## Which biaxial strain in the (001) plane gives V2MoO8 (Cmm2) the wanted band gap

The target was a band gap of 2.163 eV for V2MoO8 (Cmm2), within 0.030 eV, reached by varying the biaxial strain in the (001) plane. The calculations used GLLB-SC in GPAW. Structure relaxation had been done earlier with r2SCAN. Runs were possible only at -2, -1, 0, +1 and +2 %.

At 0 %, the first run gave 2.419 eV. Too high, but one point did not fix the direction. A second run at +2 % gave 2.168 eV. The result fell inside the tolerance, so no further runs were made. The search took two runs.